Using MACE and MACE-MPA-0, a series of runs was performed on Cr3Ag2TeS6 (P-62m) to locate the share of S replaced by Se at which its lattice parameter c equals 8.271 Å within 0.020 Å. Only the following settings can be computed: 0, 16.7, 66.7 and 83.3 %.

A first calculation at 83.3 % gives a value of 8.661 Å.

With the first run at the outermost setting and its value too high, only settings on the opposite side are left to consider. The next run, at 66.7 %, gives 8.626 Å.

Continuing beyond the last setting to 16.7 % gives 8.379 Å, as the previous step had not gone far enough.

Since the last change was in the correct direction but insufficient, 0 % is tried next and yields 8.277 Å.

As this lies within the tolerance around the target value, 8.271 Å, the search stops here after four runs.